Tuning the lattice parameter a of CaSi2 (R-3m) by pressure

We want the pressure that brings the lattice parameter a of CaSi2 (R-3m) to 3.74 Å, give or take 0.01 Å. Calculations with PBEsol, run in the unnamed plane-wave code, are used to find it. Runs can only be done at 0, 1, 2 and 4 GPa. Nothing in between is available.

The first run, at 0 GPa, gives 3.81 Å. 1 GPa was chosen next because pressure usually shortens the lattice parameters and the last value was too high. It comes out at 3.79 Å. The last two runs, joined by a straight line, point to roughly 3.5 GPa. Running at 4 GPa, the nearest available, gives 3.74 Å. That is near enough to 3.74 Å. Search finished after three runs.